The aim was to find the pressure at which the density of NbMoTe2Se2 (P-6m2) reached 7.544 g/cm³, within 0.030 g/cm³. Calculations with vdW-DF-cx in SIESTA were used. Runs were possible only at 0, 1.5, 3 and 4.5 GPa.

A first calculation at 0 GPa returned 7.137 g/cm³. The last value came out too low. As pressure raises the density, the appropriate side was clear, and 3 GPa produced 7.558 g/cm³. This was within the tolerance, and the search for 7.544 g/cm³ ended after two runs. Between the runs, 7.544 g/cm³ itself corresponded to about 2.90 GPa, by interpolation.